We need the biaxial strain in the (100) plane that brings the effective hole mass of BaCu2O2 (I4_1/amd) to 0.81 mₑ, within 0.01 mₑ. Runs are made with PW91 in VASP. The crystal structures were relaxed beforehand with r2SCAN. Results can be obtained only for -4.5, -3, -1.5 and 0 %.

We begin at 0 % and get 0.92 mₑ.

Too high on the first run, which used an end setting. The remaining settings all lie on one side. Next: −3 %. Result: 0.81 mₑ.

The result is close enough to 0.81 mₑ. The search ends here, after two runs.